We want the biaxial strain in the (0001) plane at which the volume per atom of ZrSnTe4 (P-3m1) comes to 32.83 Å³, give or take 0.03 Å³, and we are finding it with rVV10 in the unnamed code. Only -0.5, 0, +0.5 and +1 % are open to us as settings for the runs.

We started at 0 % and got 32.66 Å³. So far the result is too low. Since stretching a crystal usually gives it more volume, we moved to +1 % next, and that gave 32.99 Å³. Drawing a straight line through the last two results puts the target near +0.52 %. We ran the closest available setting, +0.5 %, and got 32.83 Å³. We are now within the tolerance of the target, so no further runs are needed. In total the search took three runs.